The search is among 12 elemental crystals. The target is a shear modulus of 50.1 GPa, within 3.0 GPa. Calculations are made singly, with MACE-MPA-0 in MACE. For each candidate, volume per atom has already been calculated. The results are given in the table.

```
candidate  structure  volume per atom (Å³)
Hf               fcc                 22.24
Pt               fcc                 15.72
Au               fcc                 18.08
Mn               bcc                 10.99
Sr               bcc                 54.14
Bi              R-3m                 36.97
Tc               hcp                 14.67
Y                fcc                 32.41
C               Ia-3                  5.49
Sb              R-3m                 32.37
Tc               fcc                 14.69
Hf               hcp                 22.42
```

It has been found for elemental crystals that, where the volume per atom is larger, the shear modulus is mostly lower. This guides the search.

1. First, Mn is calculated. The result is 77.2 GPa.
2. This is too high. So a crystal with a larger volume per atom is taken next: Tc (hcp), with 14.67 Å³. It gives 87.2 GPa.
3. For Tc (hcp), the value moved the wrong way. The volume per atom is therefore not the only factor. The search goes on. Since the value is too high, a larger volume per atom is needed. Au, with 18.08 Å³, gives 19.5 GPa.
4. A straight line through the last two results puts the target at a volume per atom of about 16.54 Å³. Of the crystals left, Pt comes nearest, with 15.72 Å³. It gives 49.1 GPa.

This is the crystal that was looked for, and the search ends.